Finding the biaxial strain in the (100) plane at which ZrO2 (P4_2/nmc) reaches a target volume per atom

The question addressed here is the biaxial strain in the (100) plane needed for the volume per atom of ZrO2 (P4_2/nmc) to reach 10.932 Å³ within 0.030 Å³. It is answered by PBE calculations run in VASP. Calculations are available only at -4.5, -3, -1.5 and 0 %.

Beginning at 0 %, the calculation returns 11.550 Å³. So far the value is too high. It is known that stretching a crystal usually gives it more volume. The next run accordingly used -1.5 % and obtained 11.340 Å³.

From a linear estimate through the last two points, the target lies at about -4.4 %. The next run therefore uses -4.5 % and gives 10.925 Å³. The result is close enough to 10.932 Å³ to lie within the tolerance, so the search stops here.